The aim was to find, among 12 crystals of space group P6_3/mmc, one whose shear modulus is 50.89 GPa to within 2.00 GPa, calculating candidates one after another with PBE in VASP 6.6.1. From earlier calculations, the candidates have the following values of formation energy.

```
candidate  formation energy (eV/atom)
Na3As                           -0.42
Li3P                            -0.72
AlInO3                          -2.27
ScSb                            -0.73
InCuO2                          -1.14
Li3As                           -0.72
Li3Sb                           -0.64
Hf2SN2                          -1.78
GaAuO2                          -1.16
NaBr                            -1.62
YN                              -1.65
AlAuS2                          -0.73
```

Among crystals of space group P6_3/mmc, a higher formation energy has mostly gone with a lower shear modulus in earlier results, and this guides which candidate to try.

For ScSb, the first candidate, the shear modulus is 11.32 GPa. The value is below the target, and the next candidate therefore has a lower formation energy. For NaBr, with -1.62 eV/atom, the result is 4.29 GPa. The result for NaBr moved away from the target, against the rule of thumb, so the formation energy is clearly not all that counts. We continued the search nonetheless. Since the result is too low, we chose AlInO3, whose formation energy is lower at -2.27 eV/atom, and obtained 88.35 GPa. A straight line through the last two results puts the target at a formation energy of about -1.98 eV/atom. Of the remaining candidates, Hf2SN2 (-1.78 eV/atom) comes nearest, and it gives 73.44 GPa. This is too high, so we turned to a crystal with a higher formation energy: YN, whose formation energy is -1.65 eV/atom, gives 52.03 GPa. With this the target of 50.89 GPa is met within the tolerance, and this crystal is the answer.